At which share of S replaced by Se does the density of MgS (rock salt) reach 2.718 g/cm³, within 0.080 g/cm³? rSCAN calculations in GPAW 26.7.0 answer this. The answer is limited to the computed settings, which are 0, 50, 75 and 100 %.

The search begins at 50 % with a result of 3.483 g/cm³. The value lies above the target, and a probe at 0 % follows to find the direction. It returns 2.666 g/cm³. This value is close enough to 2.718 g/cm³, so no further runs are needed. Total: two runs.